Which of 10 crystals that contain hafnium has a band gap of 2.7 eV, within 0.2 eV? The band gap was calculated for one candidate at a time with r2SCAN in VASP 6.6.1.

The formation energy of each candidate is known from earlier calculations and is listed in the table below.

| candidate | formation energy (eV/atom) |
|---|---|
| HfWN2 (P-6) | -1.20 |
| ZrHfGeO6 (P3m1) | -2.87 |
| HfSn3O8 (Pmmm) | -2.40 |
| HfTaCu2 (P-6m2) | 0.31 |
| ZrHfO4 (R-3m) | -3.80 |
| HfWO4 (P4/mmm) | -2.67 |
| Hf5NO4 (R-3m) | -2.23 |
| NaLaZrHfO6 (Cm) | -3.57 |
| HfCoSi (half-Heusler) | -0.55 |
| HfNiGe (half-Heusler) | -0.82 |

Earlier results for crystals that contain hafnium show that those with a higher formation energy mostly have a smaller band gap. This tendency guides the choice of the next candidate.

1. The first candidate is HfWN2, whose band gap comes out as 0.0 eV.
2. The value lies below the target. NaLaZrHfO6, whose formation energy is lower at -3.57 eV/atom, is therefore calculated next and gives 4.4 eV.
3. Linear estimate from the last two results: a formation energy of about -2.65 eV/atom. The closest remaining candidate is HfWO4, at -2.67 eV/atom. It gives 0.0 eV.
4. The last two results define a straight line. It reaches the target at a formation energy of about -3.22 eV/atom. Among those left, ZrHfGeO6 is closest, at -2.87 eV/atom, and gives 2.7 eV.

Since the value is within the tolerance, this crystal is identified as the one sought, and no further candidates need to be examined.